Goal: a strain normal to the plane of −0.916 % (tolerance 0.090 %) for Ti3SiC2 (P6_3/mmc), by adjusting the biaxial strain in the (0001) plane. Method: PBE in Quantum ESPRESSO 7.5. In this setup, runs are possible only at -1.6, -0.8, +0.8 and +1.6 %.

The first run, at +0.8 %, gave −0.446 %.

The value so far is too high. Since a crystal that is stretched in a plane usually gets thinner across it, I moved to +1.6 %, which gave −0.890 %. The result lies within the tolerance of the target, so no further runs are needed.